Which biaxial strain in the (0001) plane gives BN (P6_3/mmc) a minimum direct gap of 3.32 eV, within 0.01 eV, is determined here by calculations with LDA (VWN) in FLEUR. All structures had first been relaxed with rev-vdW-DF2. Runs could be performed at -2, -1, 0, +1 and +2 % and at no other settings.

A first calculation at 0 % gives 3.39 eV.

Since the value is too high and a single run gives no direction, a second one follows at +2 %, yielding 3.25 eV.

Drawing a straight line through the last two results puts the target near +1.0 %, so the next run is at +1 %, the closest setting available. It gives 3.32 eV.

Since this is within the tolerance of the target value, the search was complete after three runs.